At what pressure does the lattice parameter c of HfTa3O8 (R-3) reach 8.4812 Å, to within 0.0040 Å? We answer this with calculations using PBE in CP2K. Only the settings 0, 1.5, 3 and 4.5 GPa are open to calculation, and no values in between can be tried.

We begin at 0 GPa and obtain 8.5400 Å.

So far the value is too high. Physics gives a clear hint here: pressure usually shortens the lattice parameters. Following that hint, we move to 3 GPa and obtain 8.4814 Å. This meets the tolerance, and no further runs are needed.